To find the thickness of a film with (010) faces at which MgZn2O3 (Imm2) has a band gap of 3.249 eV (within 0.020 eV), I ran a series of HSE06@PBE calculations with GPAW 26.7.0. The geometries used here come from an earlier relaxation with PBE. Runs are only possible at 4.9, 9.8, 14.7 and 19.6 Å, so the answer has to come from one of those settings.

A first calculation at 4.9 Å comes out at 3.512 eV.

The first run used the setting at the very end of the range, and its result was too high, so the search continued with the settings on the only side left, beginning with 14.7 Å. It gave 3.240 eV.

The result is within the tolerance, which ends the search after two runs.